This section follows a search for the pressure that gives La2SnS2N2 (P-6m2) a lattice parameter a of 3.693 Å, within 0.002 Å, the lattice parameter a being calculated with revPBE+D3(BJ) in SIESTA 5.4.2. It should be kept in mind that the available settings are restricted to 0, 1, 2 and 3 GPa, and no calculation can be performed between or beyond them.

At 0 GPa, the starting point, the result is 3.708 Å. It is known that pressure usually shortens the lattice parameters. With the current value too high, this fixes the side on which the search must continue, and the run with 1 GPa returned 3.693 Å. The result falls within the tolerance of the target, and the search is complete after two runs.